Finding the biaxial strain in the (0001) plane that gives ZrPt2Se6 (P-3m1) a chosen strain normal to the plane

For ZrPt2Se6 (P-3m1) we are looking for the biaxial strain in the (0001) plane that gives a strain normal to the plane of 2.912 %, with a tolerance of 0.300 %. The calculations use rev-vdW-DF2 in VASP 6.6.1. The list of possible settings is short: -2.4, -1.2, +1.2 and +2.4 %. Nothing outside that list can be run.

A first run at +2.4 % gives −2.527 %. The value so far is too low. We know that a crystal that is stretched in a plane usually gets thinner across it, so the next setting should be on the side this points to. That is +1.2 %, and it gives −1.280 %. If we draw a straight line through the last two points, it hits the target near −2.8 %. So we run at −2.4 %, the closest available setting, and get 2.881 %. This result is close enough to the target of 2.912 %, which ends the search.